# Selection from crystals of four elements for a given maximum zone-centre phonon frequency without LO shift

Which of 10 crystals of four elements has a maximum zone-centre phonon frequency without LO shift of 657.31 cm⁻¹, within 20.00 cm⁻¹? Maximum zone-centre phonon frequency without LO shift is calculated one candidate at a time with PET-OMat-S in UPET.

From earlier calculations, the candidates have the following mean nearest-neighbour distances.

| candidate | mean nearest-neighbour distance (Å) |
|---|---|
| TiNiSiGe (Pm) | 2.424 |
| Pd2Pt3RuSi3 (Amm2) | 2.440 |
| Al2Ga2InAs5 (R3m) | 2.501 |
| NbCrMo2C2 (P3m1) | 2.083 |
| AlAuC2N4 (C2/m) | 1.421 |
| CuGeTeSe (P4/mmm) | 2.749 |
| FeNi3Pd3Pt (P-4m2) | 2.590 |
| Mn2CuAuAs2 (P-4m2) | 2.594 |
| In2Co2AgAu (P-6m2) | 2.630 |
| Au4GePbP4 (Amm2) | 2.385 |

Earlier results for crystals of four elements show that those with a larger mean nearest-neighbour distance mostly have a lower maximum zone-centre phonon frequency without LO shift. This guides the choice.

First candidate: In2Co2AgAu, maximum zone-centre phonon frequency without LO shift 187.32 cm⁻¹. The value lies below the target, and a candidate with a smaller mean nearest-neighbour distance is taken: Au4GePbP4 (2.385 Å), which gives 501.35 cm⁻¹. The result is too low, so NbCrMo2C2 follows, its mean nearest-neighbour distance smaller at 2.083 Å. Result 649.11 cm⁻¹. This crystal lies within tolerance of the target, and the search is complete.